I used PBE in GPAW to find which of 8 crystals that contain hafnium reaches a formation energy of -0.97 eV/atom. The tolerance was 0.07 eV/atom, and each run covered one candidate.

Earlier calculations give the volume per atom of each candidate. Here they are:

| candidate | volume per atom (Å³) |
|---|---|
| BaHfAl2O6 (R32) | 11.189 |
| ZrHfPb2O6 (R3m) | 14.877 |
| HfRhSi (P-62m) | 15.942 |
| HfTiSn2S8 (C2/m) | 23.265 |
| CaHfPN (R3m) | 16.730 |
| HfPtSi2 (Pmma) | 16.457 |
| HfTi2SnS8 (C222) | 23.738 |
| HfSnSe4 (Cmmm) | 27.493 |

I went by a trend seen in earlier results for crystals that contain hafnium. Those with a larger volume per atom mostly have a higher formation energy.

The first candidate is ZrHfPb2O6. Its formation energy comes out as -2.50 eV/atom. Too low, so I picked HfTi2SnS8, whose volume per atom is larger at 23.738 Å³. Its result is -0.97 eV/atom. With -0.97 eV/atom, HfTi2SnS8 is within the tolerance. The search ended after two runs.